At which share of Ag replaced by Ni does the density of In2Ag (I4/mcm) reach 8.587 g/cm³, within 0.010 g/cm³? This section answers the question with r2SCAN calculations in the unnamed plane-wave code. Calculations are available only at 0, 25, 50, 75 and 100 %.

The first run, at 0 %, gives 8.353 g/cm³.

A value that is too low at the extreme setting of the range leaves only one direction open. The search continued with 25 % and obtained 8.425 g/cm³.

From a linear estimate through the last two points, the target lies at about 81 %. The next run therefore uses 75 % and gives 8.581 g/cm³.

This lies within the tolerance, and the search ends after three runs.